To find the biaxial strain in the (001) plane that gives Al3Rh2Ir (C2/m) a mean nearest-neighbour distance of 2.5691 Å (within 0.0040 Å), we ran a series of PET-OMat-S calculations in UPET 0.3.1. Only the settings -3.6, -2.4, -1.2 and 0 % can be used here, so any value in between has to be judged from these runs.

At 0 %, the result is 2.5949 Å.

The current value is too high, and stretching a crystal usually moves its atoms apart. This points to −1.2 % as the next setting. The run gives 2.5707 Å.

That result is close enough to the target, and the search ends.